# The change in volume per atom of point defects in crystals that contain tellurium and a search for a target value

This part looks for a crystal among 10 point defects in crystals that contain tellurium whose change in volume per atom is -2.658 %, with a tolerance of 0.100 %. Candidates are calculated one after the other with PET-OMAD-S, using UPET 0.3.1. The distance to the site's neighbours of each candidate is already known from earlier calculations and is listed in the table below.

| candidate | crystal structure | defect | mean distance to neighbours (Å) |
|---|---|---|---|
| GaInTe2 | P4/mmm | 25% Pb | 3.09 |
| VAg3Te4 | P-43m | 6.25% Bi | 2.74 |
| HgTe | P3_121 | Bi-doped, cell of 24 atoms | 2.91 |
| HgZnTe2 | P-4m2 | 12.5% Bi | 2.73 |
| Cd6TeSeS4 | P3m1 | Ga-doped, cell of 36 atoms | 2.35 |
| ZrSn3Te8 | R-3m | 6.25% As | 2.75 |
| Cu2HgSiTe4 | I-42m | B-doped, cell of 32 atoms | 2.30 |
| InTe | I4/mcm | 25% Zn | 2.68 |
| NbAu3Te4 | P-43m | Bi-doped, cell of 32 atoms | 2.79 |
| PdTe | NiAs type | I-doped, cell of 32 atoms | 2.86 |

For point defects in crystals that contain tellurium, previous calculations suggest that a larger distance to the site's neighbours usually goes together with a larger change in volume per atom. The search made use of this trend.

Ga-doped Cd6TeSeS4 is calculated first, with a result of -0.573 %.

This is too high, so the next candidate has a smaller distance to the site's neighbours: B-doped Cu2HgSiTe4, with 2.30 Å. It gives -2.607 %.

With this value inside the tolerance, this crystal is the one that was looked for.